Target: a bulk modulus of 48.7 GPa, within 6.0 GPa, among 12 crystals that contain silver. Candidates are run one by one with PET-OMat-S in UPET 0.3.1.

Candidates and their formation energy, known from earlier calculations:

```
candidate,formation energy (eV/atom)
CaHfAg2Sn4 (P4/mmm),-0.261
CoAgMo6 (Pm-3),0.255
AlNiAg (I4mm),-0.242
Ag2Au2Pt (P2/c),-0.049
MnCuAgSnSe4 (I-4),-0.319
TiGa2Ag (I-4m2),-0.154
AgPtSn2 (P-3m1),-0.284
AgMo3 (Pm-3n),0.412
Ta2AgSb3 (P-4m2),0.072
GaNi2Cu2Ag3 (Pmmm),0.042
Hf2Ag (Cmcm),0.078
Al3Cu2Ag (P4/mmm),-0.119
```

Among crystals that contain silver, a higher formation energy has mostly gone with a higher bulk modulus in earlier results, and the choice follows this.

1. The first candidate is Al3Cu2Ag. Its bulk modulus comes out at 101.3 GPa.
2. Above the target. A lower formation energy is tried with MnCuAgSnSe4 (-0.319 eV/atom), which gives 49.8 GPa.

This crystal is the one looked for, found after two runs.